Goal: find the biaxial strain in its plane that gives ZrSn3S8 (single layer) a band gap of 1.68 eV, to within 0.01 eV. Each run is an HSE06 calculation in VASP 6.6.1. All crystal structures had been relaxed with r2SCAN before these calculations. We can only run the calculations at -2.4, -1.2, 0, +1.2 and +2.4 %.

The first run, at 0 %, gives 1.66 eV. The result is below the target. A single run cannot tell the direction, so the next one is at +2.4 %. It gives 1.70 eV.

From the last two runs, a straight line hits the target at roughly +1.2 %. At +1.2 %, the closest setting, the result is 1.68 eV. That matches 1.68 eV within the tolerance, and the search is done.